# Li2O (antifluorite): setting the mean nearest-neighbour distance by share of O replaced by S

We want to know at what share of O replaced by S the mean nearest-neighbour distance of Li2O (antifluorite) comes to 2.4478 Å, give or take 0.0200 Å. To find out, we run PET-OMAD-S in UPET. You can pick from 0, 25, 50, 75 and 100 %, and no other settings are possible for the runs.

The first setting is 50 %, which gives 2.1696 Å.

Too low so far. To see which way the value moves, we try 75 % and get 2.2364 Å.

The last step went the right way but not far enough, so we go further, to 100 %. That gives 2.4474 Å.

That falls within the tolerance, so the search is finished.